Which of 11 crystals that contain zinc has a band gap of 2.037 eV, within 0.100 eV? The band gap was calculated with AM05+U in VASP, one candidate at a time. Structures were relaxed with PBEsol first, and the properties were then calculated on those fixed structures with a different method.

For each candidate the mean atomic mass is already known. It is listed here.

| candidate | structure | mean atomic mass (u) |
|---|---|---|
| CdZnS2 | P3m1 | 60.48 |
| ZnS | R3m | 48.72 |
| ZnCdCl4 | I-4 | 53.27 |
| ZnIn2Se4 | I-4 | 87.27 |
| EuZn2Sb2 | P-3m1 | 105.25 |
| CdZnS2 | Cm | 60.48 |
| ZnCdO2 | P3m1 | 52.45 |
| V2Zn2O7 | C2/m | 31.33 |
| CdZnS2 | R3m | 60.48 |
| ZnTe | R3m | 96.49 |
| MgZn2O3 | P3m1 | 33.84 |

Earlier data on crystals that contain zinc point the way here. Those with a higher mean atomic mass mostly show a smaller band gap.

1. The first candidate is ZnTe, whose band gap comes out at 1.652 eV.
2. Since the value is too low, the next candidate should have a lower mean atomic mass. That is ZnIn2Se4, at 87.27 u, and it yields 1.071 eV.
3. Contrary to the rule of thumb, ZnIn2Se4 took the value further from the target. The mean atomic mass is evidently not the only factor, so the search carries on. Since the value is too low, the next candidate should have a lower mean atomic mass. That is CdZnS2 (P3m1), at 60.48 u, and it yields 1.603 eV.
4. A linear estimate from the last two results points to a mean atomic mass near 38.62 u. The closest remaining candidate is MgZn2O3, at 33.84 u, which yields 2.093 eV.

That settles it. This crystal is the one looked for, after four runs in total.